Here the question is at what biaxial strain in its plane the band gap of InSbTe3 (single layer) comes to 0.213 eV within 0.008 eV, and it is answered by PBEsol calculations run in Quantum ESPRESSO. Runs are restricted to -1.5, -0.75, 0, +0.75 and +1.5 %.

The search begins at +0.75 %, where the result is 0.288 eV. With the result too high and no direction yet known, a second calculation at +1.5 % gives 0.333 eV. The linear estimate based on the last two runs is about -0.50 %. Running at the nearest available setting, -0.75 %, yields 0.209 eV. That is close enough to 0.213 eV, and the search concludes after three runs.